### Finding the strain along [100] under uniaxial stress that gives WMoN2 (Pmm2) a chosen transverse strain

Using r2SCAN in VASP, I searched for the strain along [100] under uniaxial stress at which WMoN2 (Pmm2) has a transverse strain of 0.38 %, with a tolerance of 0.04 %. It should be said that runs could only be carried out at -1.5, -0.75, +0.75 and +1.5 %, and no intermediate settings were considered.

I started at +1.5 %, which gives -0.36 %. It is known that a crystal that is stretched in one direction usually shrinks across it. As the result up to this point was too low, this pointed towards -0.75 %, which gave 0.18 %.

A linear estimate based on the last two runs gives about -1.58 %. The nearest available setting is -1.5 %, and there the result is 0.36 %. The result is within the tolerance of the target, so the search finished after three runs.